At which shear strain between [110] and [001] does the maximum zone-centre phonon frequency without LO shift of GaAs (zinc blende) come to 215.3 cm⁻¹, within 0.5 cm⁻¹? The following runs with GFN1-xTB in tblite settle this. The workflow can run calculations only at 0, +1.5, +3 and +4.5 %.

The search begins with a run at 0 %, which gives 212.2 cm⁻¹. Since the first run already sat at one end of the range and fell short, the search can only continue in one direction. The next run uses +3 % and returns 218.8 cm⁻¹. Drawing a straight line through the last two results, we expect the target near +1.4 %. We run the closest available setting, +1.5 %, and get 215.4 cm⁻¹. The result is within the tolerance, which ends the search.